Searching crystals that contain nickel for a wanted mean nearest-neighbour distance

Among 14 crystals that contain nickel, which one reaches a mean nearest-neighbour distance of 1.759 Å within 0.020 Å? The mean nearest-neighbour distance is calculated for a single candidate at a time, using PET-OMat-S in UPET.

The mean atomic mass needs no new calculation. The values for all candidates are these:

| candidate | structure | mean atomic mass (u) |
|---|---|---|
| Ni2BC | Cc | 35.1 |
| NiMoSiGe | Pmm2 | 63.8 |
| BaNi2Ge2 | I4/mmm | 80.0 |
| NbGaNi2 | P4/mmm | 70.0 |
| InNi2Sn | Heusler | 87.7 |
| CoNi2RuSi8 | P4mm | 41.8 |
| In3Ni2Au3Pd4 | P3m1 | 123.2 |
| Co2Ni3O5 | R-3m | 37.4 |
| CoNi3Ag4 | R3m | 83.3 |
| Cs4MnNi3F12 | R-3m | 49.5 |
| SrTiNi2Sb2 | R3m | 82.7 |
| NiAg3 | P4/mmm | 95.6 |
| Fe2NiBi3S8 | R3m | 75.3 |
| Ni6MoSn | Pmm2 | 70.9 |

Among crystals that contain nickel, a higher mean atomic mass has mostly gone together with a larger mean nearest-neighbour distance in earlier results. This helps us decide which candidate to try.

We start with Ni6MoSn, which gives 2.523 Å.

The result is above the target, so we pick a crystal with a lower mean atomic mass. Ni2BC, at 35.1 u, gives 1.769 Å.

This crystal meets the target of 1.759 Å within the tolerance, which ends the search after two runs.